For PbS (rock salt), runs with PET-OMAD-S in UPET search for the share of Pb replaced by Mg that brings the transverse speed of sound to 2.1 km/s, within 0.1 km/s. At settings other than 0, 25, 75 and 100 %, no runs can be done.

Starting at 100 % yields 4.5 km/s.

Too high: that was the outcome of the first run, made at the end of the available range. With the search now confined to one side, 25 % is tried next and gives 2.1 km/s. This falls within the tolerance, so the search for 2.1 km/s ends with two runs.